Searching crystals that contain tin for a chosen minimum direct gap

Candidates are calculated one after another until one has a minimum direct gap of 1.1 eV, within 0.2 eV. The pool holds 11 crystals that contain tin. The method is r2SCAN+D3(BJ) in the unnamed plane-wave code. Earlier calculations give the volume per atom of each candidate. The table lists these values.

| candidate | volume per atom (Å³) |
|---|---|
| Sn4Se7S (Cm) | 25.93 |
| ZnSn2O3 (P2_1/m) | 17.06 |
| SnH9C3Cl (P2_1/m) | 11.56 |
| SnH9C3Br (P2_1/m) | 12.16 |
| GeSn2Se5S (Cm) | 24.70 |
| HfSn2SeS5 (P3m1) | 23.33 |
| Zn2GeSnAs4 (I-4) | 23.52 |
| Pt2Sn3S10 (C2/m) | 21.79 |
| SnSeS (C2/m) | 24.80 |
| SnH9C3I (P2_1/m) | 13.52 |
| SnS2 (Ibam) | 29.16 |

This search draws on earlier results for crystals that contain tin. In those, the minimum direct gap was mostly smaller when the volume per atom was larger. The next candidate is chosen accordingly.

Candidate one is SnH9C3Br. The calculated value is 4.9 eV.

The value is too high. The search moves to a larger volume per atom. For SnSeS, with 24.80 Å³, the result is 1.4 eV.

The last two results, joined by a straight line, suggest a volume per atom of about 25.88 Å³. Among those left, Sn4Se7S (25.93 Å³) is closest, and it gives 1.1 eV.

This is the crystal sought. The search stops after three runs.